The target is a minimum optical phonon frequency of 119.4 cm⁻¹ for ScNi2 (cubic Laves), with a tolerance of 0.6 cm⁻¹. The setting to be varied is the pressure. All runs use AM05 in SIESTA. Runs are possible at 0, 2.5, 5 and 10 GPa, and at no other setting.

We begin at 0 GPa. The result is 128.9 cm⁻¹.

The value from the first run is too high. That run used the outermost setting, so nothing lies further in that direction. We therefore turn to 2.5 GPa, and obtain 127.7 cm⁻¹.

The step was in the right direction but too small. The next setting is 10 GPa. There the value is 116.2 cm⁻¹.

Since the target falls between the values at 2.5 GPa and 10 GPa, the next setting is 5 GPa. It yields 119.0 cm⁻¹.

This is within the tolerance. No further run is needed.

An interpolation between the runs places the exact value of 119.4 cm⁻¹ at about 4.89 GPa.